### Searching among crystals that contain tin for a chosen band gap

Here we search among 10 crystals that contain tin for a crystal with a band gap of 0.671 eV, give or take 0.100 eV. Each candidate is calculated separately with r2SCAN in VASP. Before these calculations, the crystal structures had already been relaxed with a different method, LDA. For each candidate the mean atomic mass is known in advance, as the following table shows.

| candidate | mean atomic mass (u) |
|---|---|
| Be2SiSnN4 (Aem2) | 28 |
| AgAuPd4Sn4 (Pm) | 121 |
| Ti2SnPbO6 (P4/mmm) | 52 |
| Ta2GeSnC2 (P3m1) | 96 |
| SnPb2TeSe2 (I4/mmm) | 136 |
| HfSnO4 (Cmmm) | 60 |
| Si4GeSn5 (Imm2) | 78 |
| BaSnO3 (cubic perovskite) | 61 |
| MgGeSn2N4 (I-4) | 49 |
| NiCu3Ag2Sn2 (Pm) | 88 |

Earlier work on crystals that contain tin shows a trend that helps here, since a higher mean atomic mass tends to come with a smaller band gap. Following this trend, we can pick the next candidate more sensibly.

1. Our first choice is AgAuPd4Sn4. Its band gap turns out to be 0.000 eV.
2. The result is too low. Following our rule, we turn to Ta2GeSnC2, which has a lower mean atomic mass of 96 u, and obtain 0.000 eV.
3. To bring the value up toward the target, we pick a crystal with a lower mean atomic mass, namely NiCu3Ag2Sn2 with 88 u. It yields 0.000 eV.
4. Since the result is too low, the next candidate should have a lower mean atomic mass. Si4GeSn5, at 78 u, gives 0.635 eV.

That is close enough to 0.671 eV, which makes this crystal the one we wanted. We needed four runs to find it.